**Matching a target band gap within crystals that contain oxygen**

Candidates from 14 crystals that contain oxygen are calculated one by one with r2SCAN in VASP until one has a band gap of 2.4 eV within 0.2 eV. From earlier calculations, the candidates have the following mean nearest-neighbour distances.

```
candidate,structure,mean nearest-neighbour distance (Å)
Al2O3,C2/m,1.79
Al3InO6,R3,1.89
Mg2As2O7,C2/m,1.75
LaAuO3,R-3c,2.20
LuScTi2O7,C2/c,1.89
KLiNb2O6,R3,1.98
Ca3SiO,Imma,2.51
HgSiSnO,R3m,2.23
Na4MgZnSi2O8,P1,1.83
ScZnInO4,R3m,2.03
SrO,P6_3/mmc,2.47
Sr2CuTeO6,I4/m,2.07
BaCuO2,Cmmm,2.15
HgPt3O6,Cmmm,2.04
```

For crystals that contain oxygen, earlier results indicate that the band gap is mostly smaller where the mean nearest-neighbour distance is larger. This guides the choice.

1. We start with KLiNb2O6, whose band gap comes out as 3.3 eV.
2. Since the result is too high, we turn to a larger mean nearest-neighbour distance and take Sr2CuTeO6 (2.07 Å). It gives 0.8 eV.
3. A linear estimate from the last two results places the target at a mean nearest-neighbour distance of about 2.01 Å. The closest remaining candidate is ScZnInO4, at 2.03 Å, which gives 2.3 eV.

This result is within tolerance of the target, so this is the crystal sought.